## Al2Ru (Fddd): finding the biaxial strain in the (100) plane that gives a chosen band gap

At what biaxial strain in the (100) plane does the band gap of Al2Ru (Fddd) reach 0.417 eV, within 0.008 eV? Calculations with rMGGAC in VASP 6.6.1 answer this question. Before these calculations, the structures were relaxed with r2SCAN. The available runs are limited to -1, -0.5, 0, +0.5 and +1 %.

The search starts at 0 %, where the value is 0.495 eV. The value exceeds the target. To learn the direction, we try +0.5 %, which gives 0.456 eV.

A linear estimate from the last two runs puts the target near +1.00 %. We run at +1 %, the closest available setting, and obtain 0.414 eV. The result falls within the tolerance around the target. The search is complete after three runs.